The task is to find which of 9 crystals of three elements comes to a maximum atomic spin moment of 6.9 μB, allowing 0.1 μB. The candidates are calculated with PBE+U in VASP, one at a time. The following table shows the volume per atom of the candidates, which is known from earlier calculations.

```
candidate  structure  volume per atom (Å³)
V4Al6O15          P1                  13.6
BiVO4         I4_1/a                  13.2
Na3Mn2F7      I4/mmm                  14.9
Li3V6O13        C2/m                  11.1
VBO3            R-3c                   9.4
Co2CuO4         Imma                  10.0
Gd2ZnP3         Pnma                  20.9
BaCo2O3         Cmmm                  15.9
Na2MnF6        P-3m1                  13.7
```

Earlier results for crystals of three elements show that those with a larger volume per atom mostly also have a larger maximum atomic spin moment. This was used to guide the choice of candidates.

For the first candidate, Li3V6O13, the calculated maximum atomic spin moment is 1.5 μB. The value is too low. The next choice is therefore Gd2ZnP3, which has a larger volume per atom of 20.9 Å³, and its result is 6.9 μB. This result is close enough to the target of 6.9 μB, so the search ends with this crystal after two runs.